Matching a wanted mean nearest-neighbour distance within crystals of space group F-43m

I looked for a crystal among 12 crystals of space group F-43m whose mean nearest-neighbour distance is 2.0661 Å to within 0.0300 Å, computing one at a time with SevenNet-l3i5 in SevenNet 0.13.0.

The mean atomic mass is already known for each candidate:

\begin{tabular}{lr}
\hline
candidate & mean atomic mass (u) \\
\hline
YZrPt4 & 160 \\
BaSrZrNbO6 & 51 \\
ZrInNi4 & 73 \\
TaAlWMo & 122 \\
MgSc4ZnO8 & 28 \\
MgTiGaIr & 84 \\
TlIO4 & 66 \\
GaNiCuAu & 97 \\
SrNdTaZnO6 & 57 \\
CsRbTiCl6 & 53 \\
Ga8Sb7As & 93 \\
InBSeF4 & 40 \\
\hline
\end{tabular}

The choice uses a trend from earlier results for crystals of space group F-43m: where the mean atomic mass is higher, the mean nearest-neighbour distance is mostly larger too.

First candidate TaAlWMo, result 2.7478 Å.

Too high. A lower mean atomic mass should help, so BaSrZrNbO6 (51 u) comes next and yields 2.2395 Å.

Since the value is too high, the next candidate is MgSc4ZnO8, whose mean atomic mass is lower (28 u). Result: 2.0678 Å.

It matches 2.0661 Å, which ends the search after three runs.